Finding a wanted band gap among crystals of space group I-4

Which of 14 crystals of space group I-4 has a band gap of 9.72 eV, within 0.20 eV? We calculate the band gap one candidate at a time with G0W0@PBE in VASP. We took structures that had already been relaxed with PBE. The table below gives the known mean atomic mass of each candidate.

| candidate | mean atomic mass (u) |
|---|---|
| AlPO4 | 20.33 |
| ZrHfSiGeO8 | 41.54 |
| SiGeS4 | 38.16 |
| ZrHfTi2O8 | 41.12 |
| ScPO4 | 23.32 |
| InPS4 | 45.67 |
| GeSnSe4 | 84.54 |
| BPO4 | 17.63 |
| LiCdPO4 | 30.62 |
| SiCO4 | 17.35 |
| SnCO4 | 32.45 |
| ZrHfGe2O8 | 45.25 |
| Zr2SiGeO8 | 34.26 |
| Ca2WSeO8 | 39.25 |

Earlier results give us a hint for crystals of space group I-4. Those whose mean atomic mass is higher mostly have a band gap that is smaller, so we pick candidates with that in mind.

1. Our first calculation is for AlPO4, and it gives a band gap of 8.86 eV.
2. We need to go up, so we try a lower mean atomic mass: SiCO4 at 17.35 u, which gives 9.81 eV.

That meets the target of 9.72 eV, and this crystal is the one we were after.